The question is at which share of Cd replaced by Zn the volume per atom of LiCdAs (half-Heusler) reaches 18.535 Å³, within 0.200 Å³. Calculations with PET-OMAD-S in UPET provide the answer. Only the settings 0, 25, 50, 75 and 100 % can be examined, as the runs are restricted to these values.

At 100 %, the initial run yields 16.929 Å³. With the first run placed at one end of the range of settings and its result too low, the remaining candidates all lay on one side, and the following run, at 75 %, gave 17.742 Å³. The straight line connecting the two latest results crosses the target at about 51 %, and the nearest available choice, 50 %, gives 18.524 Å³. That result falls within the tolerance, which brought the search to an end.